Log: screening crystals of four elements by effective electron mass

I am searching 12 crystals of four elements for an effective electron mass of 0.92 mₑ, within 0.03 mₑ, calculating one candidate at a time with RPBE in VASP. The structures are not relaxed at this level. I took them from a PBE relaxation done beforehand.

Listing the minimum direct gap of each candidate, taken from calculations done before:

| candidate | minimum direct gap (eV) |
|---|---|
| BaZrAl2O6 (R32) | 3.1 |
| YSc2Al2N5 (R3m) | 1.4 |
| AlGaInAs3 (Imm2) | 0.4 |
| Al2Ga6P7N (Pm) | 0.8 |
| NaLiNb2O6 (R3) | 3.2 |
| Sc2AlInN4 (Cm) | 1.6 |
| YAlIn2N4 (Cm) | 0.9 |
| AlGaIn2S6 (R3) | 0.9 |
| ScAlIn2N4 (Cm) | 1.2 |
| Li2Be2GeS (P4mm) | 0.9 |
| NbPb2SbO6 (Amm2) | 1.7 |
| YSc2Ga2N5 (R3m) | 1.5 |

From what I have seen before for crystals of four elements, the minimum direct gap and the effective electron mass tend to rise together. I pick candidates on that basis.

I started with AlGaIn2S6 and got 0.10 mₑ. That is too low, so next is a crystal with a larger minimum direct gap: BaZrAl2O6, at 3.1 eV. It gives 0.91 mₑ. This is within tolerance, so the search ends here after two runs.